Which of 12 crystals that contain strontium has a minimum direct gap of 4.13 eV, within 0.10 eV? The minimum direct gap is calculated with LDA in GPAW 26.7.0 for one candidate at a time.

The formation energy of every candidate is known from previous calculations and is collected in the following table.

| candidate | formation energy (eV/atom) |
|---|---|
| SrTiO3 (I4/mcm) | -3.54 |
| SrCaO2 (R-3m) | -3.17 |
| Sr2HfSnO6 (I4/m) | -3.18 |
| BaSrZr2O6 (P4/mmm) | -3.66 |
| SrHfO3 (I4/mcm) | -3.72 |
| SrAgTeF (P4/nmm) | -2.04 |
| Sr2InSbO6 (P4/mmm) | -2.42 |
| SrMg2As2 (P-3m1) | -1.00 |
| SrCaHf2O6 (Amm2) | -3.63 |
| NaSrP (P-62m) | -0.87 |
| SrSnO3 (cubic perovskite) | -2.57 |
| Sr2NbBiO6 (Amm2) | -2.66 |

The choice of candidates rests on earlier results for crystals that contain strontium: in these, a higher formation energy usually comes with a smaller minimum direct gap.

For SrTiO3, the first candidate, the calculated minimum direct gap is 2.03 eV. This is too low, so a crystal with a lower formation energy comes next: SrHfO3, with a formation energy of -3.72 eV/atom. It gives 4.10 eV. The value of 4.10 eV for SrHfO3 meets the target, and the search ends after two runs.